The problem is to find which of 15 silicon-doped crystals has a maximum gap near the Fermi level of 1.719 eV, within 0.090 eV. The maximum gap near the Fermi level is calculated with r2SCAN in the unnamed plane-wave code, for one candidate at a time.

We begin from the values of distance to the site's neighbours found in earlier calculations, which are given for each candidate in the table.

| candidate | crystal structure | defect | mean distance to neighbours (Å) |
|---|---|---|---|
| Ga4SbAsP2 | Amm2 | Si-doped, cell of 32 atoms | 2.4184 |
| ScGaIn2O6 | R3 | Si-doped, cell of 40 atoms | 1.8435 |
| Ge | P6_3/mmc | Si-doped, cell of 32 atoms | 2.4207 |
| Li4HN | I4_1/a | Si-doped, cell of 60 atoms | 2.4400 |
| AlGaInP3 | C2 | Si-doped, cell of 36 atoms | 2.2906 |
| MoO3 | P2_1/c | Si-doped, cell of 32 atoms | 1.7512 |
| CdGeP2 | I-42d | Si-doped, cell of 40 atoms | 2.2630 |
| CdTe | wurtzite | Si-doped, cell of 36 atoms | 2.5830 |
| AlInAsP | Pmm2 | Si-doped, cell of 32 atoms | 2.4987 |
| Al5GaAs2P4 | P3m1 | Si-doped, cell of 48 atoms | 2.3592 |
| Li2GeO3 | Cmc2_1 | Si-doped, cell of 36 atoms | 1.6471 |
| Ag5PS4Cl2 | Amm2 | Si-doped, cell of 48 atoms | 2.1342 |
| GeSb2Te4 | – | Si-doped, sheet, cell of 28 atoms | 2.9721 |
| Al4Ga4As5P3 | Pm | Si-doped, cell of 32 atoms | 2.3649 |
| Ga3As2P | I-4m2 | Si-doped, cell of 30 atoms | 2.3769 |

For silicon-doped crystals, earlier results indicate that the maximum gap near the Fermi level is mostly smaller where the distance to the site's neighbours is larger. The choice of candidate is guided accordingly. The first calculation, for Si-doped Al5GaAs2P4, yields a maximum gap near the Fermi level of 1.568 eV. The value lies below the target, which points to a crystal with a smaller distance to the site's neighbours. For Si-doped AlGaInP3, with 2.2906 Å, the result is 1.755 eV. The value is within the tolerance of the target, and this crystal is the one sought.